The aim is a volume per atom of 28.76 Å³ for SiGe (zinc blende), within 0.40 Å³, by changing the share of Si replaced by Sn. Each setting was calculated with HSE06, using the unnamed plane-wave code. Keep in mind that we can only run the calculations at 0, 25, 50, 75 and 100 %, so the answer has to be one of those settings.

Starting at 50 %, the value is 24.80 Å³. Too low so far. To see which way the value moves, a second run was made at 100 %, with the result 28.77 Å³. This is close enough to the target of 28.76 Å³, and the search ends after two runs.